Finding a set band gap among films that contain indium

Question: which of 12 films that contain indium has a band gap of 2.40 eV, within 0.07 eV? The band gap is calculated with PBE+D3(BJ) in CP2K 2026.2, one candidate at a time.

Known mean nearest-neighbour distance, taken from earlier calculations, per candidate:

```
candidate	crystal structure	film	mean nearest-neighbour distance (Å)
InAs(110)	zinc blende	6.5 Å	2.66
In2O3(0001)	R-3c	9.7 Å	2.11
AlGaInSb3(11-20)	P3m1	4.4 Å	2.68
In5SbAs2P2(100)	Imm2	4.4 Å	2.59
In2Si2O7(110)	C2/m	5.1 Å	1.73
GaIn2Sb2P(010)	Imm2	6.7 Å	2.63
Al3InCu(001)	–	12 Å, In at the surface	2.66
InP(110)	zinc blende	8.4 Å	2.55
InN(11-20)	wurtzite	3.6 Å	2.09
AlInO3(100)	C2/m	12.8 Å	1.85
La2Al3In3(0001)	–	9 Å, In at the surface	2.96
AlGa2In3As3P3(10-10)	P31m	6.2 Å	2.45
```

For films that contain indium, earlier results indicate that the band gap is mostly smaller where the mean nearest-neighbour distance is larger. The search uses this to decide which candidate to try.

The search starts with InAs(110). The result is 0.50 eV. That is too low. So the next candidate has a smaller mean nearest-neighbour distance: AlInO3(100), with 1.85 Å. It gives 2.38 eV. This is the one that was looked for, with the target of 2.40 eV met.